Question: for which strain along [100] under uniaxial stress is the volume per atom of VW3MoC4N (Cm) equal to 9.977 Å³, within 0.009 Å³? I settle it with calculations at the PBEsol level in VASP. Runs are only possible at 0, +0.75, +1.5 and +2.25 %.

A first run at 0 % yields 9.959 Å³. The result is too low. I know that stretching a crystal usually gives it more volume, so the next setting is +0.75 %. It gives 10.005 Å³. Since 0 % and +0.75 % are adjacent settings whose results straddle the target of 9.977 Å³, and both fall outside the tolerance, no setting succeeds. I report 0 % as the closest, with 9.959 Å³, and an interpolated estimate of about +0.29 %.